Finding the pressure that gives Si7GeC6 (Cm) a chosen volume per atom

For Si7GeC6 (Cm) we are looking for the pressure that gives a volume per atom of 11.689 Å³, with a tolerance of 0.030 Å³. The calculations use PBEsol in SIESTA 5.4.2. The list of possible settings is short: 0, 2, 4 and 8 GPa. Nothing outside that list can be run.

We begin at 0 GPa, which gives 11.981 Å³. The value so far is too high. We know that pressure lowers the volume per atom, so the next setting should be on the side this points to. That is 2 GPa, and it gives 11.837 Å³. A straight line through the last two runs reaches the target at about 4.1 GPa. The nearest setting we can use is 4 GPa, and it gives 11.701 Å³. This is close enough to 11.689 Å³, and we can stop after three runs.